Progress on screening crystals that contain barium by band gap

This search goes through 12 crystals that contain barium looking for a band gap of 2.34 eV, within 0.10 eV. We run revPBE in GPAW 26.7.0 on one candidate at a time. For the geometry, we relied on structures relaxed earlier with PBE. Below is the mean atomic mass for every candidate, known before the search starts.

| candidate | structure | mean atomic mass (u) |
|---|---|---|
| BaCaZr2O6 | Imm2 | 45.59 |
| BaTiSnPbO6 | Imm2 | 60.71 |
| BaSrZr2O6 | P4/mmm | 50.34 |
| Ba2ZrFeO6 | Fm-3m | 51.77 |
| Ba2TaMnO6 | P4/mmm | 60.65 |
| BaFe2AsP | I4mm | 70.98 |
| Ba2TaBiS6 | Fm-3m | 85.70 |
| BaNa2MgP2O8 | P-3 | 28.40 |
| BaTiO3 | cubic perovskite | 46.64 |
| Ba3HfTi2O9 | Cmmm | 55.35 |
| Ba2TiSnO6 | P4mm | 53.72 |
| Ba2ZrTiO6 | Fm-3m | 50.97 |

We lean on earlier results for crystals that contain barium, in which a higher mean atomic mass mostly goes together with a smaller band gap.

Starting with BaFe2AsP, we get a band gap of 0.00 eV.

The result is below the target, so the next pick has a lower mean atomic mass. That is BaSrZr2O6, with 50.34 u, and it gives 3.25 eV.

Going by a linear estimate from the last two results, the target lies at a mean atomic mass of about 56.12 u. The best match left is Ba3HfTi2O9 at 55.35 u, giving 2.08 eV.

Drawing a straight line through the two latest results, the target should sit at a mean atomic mass of roughly 54.24 u. Among those left, Ba2TiSnO6 is nearest at 53.72 u. Its result is 2.32 eV.

So this is the crystal we were looking for, and the search ends after four runs.